# On the density of states near the Fermi level of crystals of space group Pm and the search for a target value

A crystal with a density of states near the Fermi level of 0.346 states/eV per atom within 0.009 states/eV per atom is sought among 12 crystals of space group Pm. The calculations, performed one candidate at a time, employ PBE+D3(BJ) in GPAW.

Previously calculated values of the volume per atom are available for all candidates and are reported in the table that follows.

```
candidate,volume per atom (Å³)
TiSnTe2S2,25.057
TaPtSeS3,19.414
HfMoS4,18.782
GaAgSeS,18.924
HfSnP2I2,27.695
SiSnTe2S2,24.203
ReMoS4,16.969
HfPtTe2S2,23.068
HfVSe3S,20.869
TaMoS4,17.758
GaSbTeSe2,25.248
TaPtAs2Br2,22.320
```

For crystals of space group Pm, prior data suggest that the volume per atom and the density of states near the Fermi level move in opposite directions: a larger volume per atom mostly coincides with a lower density of states near the Fermi level. This relation is used to guide the search.

We begin with GaAgSeS, for which the density of states near the Fermi level comes out as 0.361 states/eV per atom. This result is too high, so a crystal with a larger volume per atom is chosen next: TaPtSeS3, with a volume per atom of 19.414 Å³. It gives 0.559 states/eV per atom. The result for TaPtSeS3 moved away from the target, contrary to the rule of thumb, indicating that the volume per atom is not the only factor. The search continues. With the result too high, GaSbTeSe2 is selected for its larger volume per atom (25.248 Å³). Its calculated value is 0.315 states/eV per atom. A linear estimate from the two most recent results suggests a volume per atom of approximately 24.507 Å³. The nearest remaining candidate is SiSnTe2S2, with 24.203 Å³, which yields 0.374 states/eV per atom. From a straight line through the last two results, a volume per atom of about 24.699 Å³ is expected to meet the target. The remaining candidate nearest to this is TiSnTe2S2, at 25.057 Å³, giving 0.349 states/eV per atom. The calculated value for TiSnTe2S2, 0.349 states/eV per atom, fulfils the target of 0.346 states/eV per atom, ending the search after five runs.